**Density of NaLaTi2O6 (Pmm2) as a function of pressure, and where it meets the target**

For NaLaTi2O6 (Pmm2), the aim is to find the pressure at which the density becomes 5.205 g/cm³, within 0.010 g/cm³. This was done with LDA, using VASP. Keep in mind that we can run it at 0, 2.5, 5, 7.5 and 10 GPa, and at no other setting.

The first setting tried was 7.5 GPa, and it gave 5.385 g/cm³. Up to now the value is too high. It is known that pressure raises the density. Following that, the search moves on to 2.5 GPa, where the result is 5.269 g/cm³. Drawing a straight line through the last two results puts the target at roughly −0.3 GPa. The closest setting I could use was 0 GPa, and it gave 5.205 g/cm³. This result is close enough to 5.205 g/cm³, so no further runs are needed. The search took three runs in total.

I have collected all of these runs in the table below, kept in the order in which they were made.

```
pressure (GPa)  density (g/cm³)
7.5                       5.385
2.5                       5.269
0                         5.205
```